It is to be determined at which pressure the change in volume per atom of Si5SnC6 (P3m1) reaches -2.7 %, within 0.1 %. This is answered by calculations with GFN1-xTB in tblite 0.8.0. Runs are possible at the following settings only: 1.5, 3, 4.5 and 6 GPa.

A first calculation at 3 GPa yields -1.4 %. As the value exceeds the target and the direction of change is not yet known, a further run at 1.5 GPa is carried out. It yields -0.7 %. A linear estimate places the target at about 5.8 GPa. Since 6 GPa is the nearest setting available, the next run is made there, with a result of -2.8 %. This result is accepted as within the tolerance, and the search is concluded.